At what pressure does the volume per atom of TiTaNbN3 (P3m1) come to 10.142 Å³ (within 0.010 Å³)? To find out, we ran r2SCAN calculations in VASP 6.6.1. Only a fixed set of settings is available for runs, namely 0, 3, 6 and 9 GPa.

Starting at 3 GPa, we get 10.234 Å³. We know that pressure lowers the volume per atom. With the current value too high, that points toward 9 GPa, which comes out at 10.057 Å³. From a straight line through the last two points, the target should be at roughly 6.1 GPa. At 6 GPa, the nearest setting, we get 10.143 Å³. With that, the result is inside the tolerance and no further runs are needed.